# Using share of Ge replaced by Sn to adjust the electron affinity of GeSb2Te4 (single layer)

Calculations with HSE06@PBE in GPAW are used to answer one question: at which share of Ge replaced by Sn does GeSb2Te4 (single layer) reach an electron affinity of 3.952 eV, within 0.010 eV? The atomic positions and cell shapes had already been relaxed with PBE. The present calculations start from those structures. The available settings are limited to 0, 33.3, 66.7 and 100 %. Other settings cannot be computed.

A first calculation at 100 % gives 4.172 eV. The first setting tried was the outermost one available. The value it produced was too high. Only one direction is left open. The next run uses 33.3 % and returns 4.047 eV. We moved in the right direction, but not far enough. So we continue to 0 %, which gives 3.956 eV. That value is near enough to the target, so we stop after three runs.